## Searching films that contain zinc for a chosen ionisation energy

This search goes through 15 films that contain zinc to find one with an ionisation energy of 6.271 eV, within 0.050 eV. The ionisation energy is calculated with LDA in GPAW, one candidate at a time. These calculations start from structures that had already been relaxed with PBE.

Earlier calculations give the band gap of each candidate, listed in the table below.

```
candidate	crystal structure	film	band gap (eV)
MgZnSeS(11-20)	P3m1	4.0 Å	2.945
ZnCd2Te3(11-20)	P3m1	9.2 Å	1.372
ZnS(110)	zinc blende	9.6 Å	2.137
ZnSe(110)	zinc blende	18.3 Å	1.283
Na2ZnSnSb2(100)	–	9 Å, Sn at the surface	0.187
MgZnSe2(10-10)	P6_3mc	10.8 Å	1.323
ZnBe3TeSe2S(010)	Cm	3.8 Å	1.739
ZnCdHgTe3(010)	Imm2	9.2 Å	0.963
CdZnS2(11-20)	P3m1	6.0 Å	2.035
ZnO(10-10)	wurtzite	11.4 Å	0.867
ZnBeO2(11-20)	P3m1	8.9 Å	2.348
HgZnTe2(11-20)	R3m	11.3 Å	0.726
Zn3TeSeS(010)	Cm	6.1 Å	1.908
ZnGeP2(110)	I-42d	3.9 Å	1.267
ZnWO4(001)	P2/c	10.0 Å	3.108
```

What do earlier results for films that contain zinc tell us? Mostly, a larger band gap goes together with a higher ionisation energy, and we will let this guide the choice.

1. First on the list is ZnGeP2(110), which gives an ionisation energy of 5.914 eV.
2. That falls short, so the next candidate is ZnBe3TeSe2S(010), with a larger band gap of 1.739 eV. Its result is 5.488 eV.
3. This time the rule of thumb did not hold: ZnBe3TeSe2S(010) took us further from the target. Clearly the band gap is not the only factor, so we go on. Because the result is too low, we choose ZnBeO2(11-20), whose band gap of 2.348 eV is larger. Its result is 6.337 eV.
4. From the last two results, a linear estimate points to a band gap of roughly 2.301 eV. We try ZnS(110), whose band gap of 2.137 eV is nearest, and obtain 6.277 eV.

Here we have found the crystal we wanted, after four runs.